# Screening crystals of four elements for a target formation energy

The task is to find, among 13 crystals of four elements, a crystal whose formation energy is -0.7113 eV/atom to within 0.0400 eV/atom. Each candidate is calculated separately using the unnamed code with r2SCAN. The candidates are listed below with their known values of mean atomic mass.

\begin{tabular}{lrr}
\hline
candidate & structure & mean atomic mass (u) \\
\hline
Zr2TiPtSi4 & Pm & 67 \\
YSc2In2N5 & R3m & 48 \\
Lu2AlGaB8 & Amm2 & 44 \\
Mn2Fe2Ni7Pt5 & P2 & 100 \\
LiCdAuSn & F-43m & 109 \\
TaNbCoRu5 & Immm & 105 \\
Be2AlCuS4 & I-42m & 30 \\
AlGa3As2P2 & P-1 & 56 \\
K2GeSnSb2 & P3m1 & 86 \\
Sr2HfTiO6 & P4/mmm & 50 \\
Hf2TaNbC4 & Pmmm & 85 \\
TiTaAlC & P6\_3mc & 67 \\
TiAlMo2C2 & P6\_3/mmc & 48 \\
\hline
\end{tabular}

Earlier results for crystals of four elements show that those with a higher mean atomic mass mostly have a higher formation energy, and I used this to guide my choice.

I started with K2GeSnSb2. Its formation energy comes out as -0.3694 eV/atom.

Above target, so the next candidate is Zr2TiPtSi4, with a lower mean atomic mass of 67 u. It gives -0.6956 eV/atom.

I therefore ended the search here, since this is the crystal I set out to find.